Finding a crystal with a wanted maximum zone-centre phonon frequency without LO shift among crystals of space group Pmmm

Among 11 crystals of space group Pmmm, which has a maximum zone-centre phonon frequency without LO shift of 201.7 cm⁻¹? We accept a deviation of 7.0 cm⁻¹. The maximum zone-centre phonon frequency without LO shift comes from PET-OMAD-S calculations in UPET 0.3.1, one candidate at a time. The candidates and their known mean atomic mass are as follows.

| candidate | mean atomic mass (u) |
|---|---|
| TiTaGe2 | 93.5 |
| Ti3NbSi4 | 43.6 |
| ZrTi7Si8 | 40.7 |
| AgIrRu2 | 125.6 |
| LiLaSnP2 | 65.3 |
| TiNbAl12W2 | 52.0 |
| Cd3Ni3Au2 | 113.4 |
| LiLaGeP2 | 56.1 |
| LiLaPbP2 | 83.0 |
| CaZn2BiSb | 100.3 |
| ScTaB4 | 44.9 |

In crystals of space group Pmmm, a higher mean atomic mass tends to come with a lower maximum zone-centre phonon frequency without LO shift. Earlier results show this, and it steers the next pick.

The first candidate is LiLaGeP2. Its maximum zone-centre phonon frequency without LO shift comes out as 349.6 cm⁻¹. This lies above the target. We move to a higher mean atomic mass and pick LiLaPbP2 (83.0 u). It gives 341.9 cm⁻¹. We need to come down, so we choose Cd3Ni3Au2, whose mean atomic mass is higher, at 113.4 u. This gives 206.5 cm⁻¹. This is the crystal we looked for.